# Determination of the biaxial strain in the (001) plane that gives Na5CoSO2 (P4/mmm) a specified maximum zone-centre phonon frequency without LO shift

At which biaxial strain in the (001) plane does the maximum zone-centre phonon frequency without LO shift of Na5CoSO2 (P4/mmm) come to 654 cm⁻¹, within 1 cm⁻¹? Calculations with MACE-MPA-0, performed in MACE, are used to answer this. Calculations are available only at the following settings: -1.5, -1, -0.5 and 0 %.

At 0 %, the initial run gives 657 cm⁻¹. The first run used the setting at one end of the available range, and its result was too high. Only settings on one side therefore remain, and the next run uses -0.5 %. It gives 654 cm⁻¹. The result is close enough to the target, and the search stops after two runs.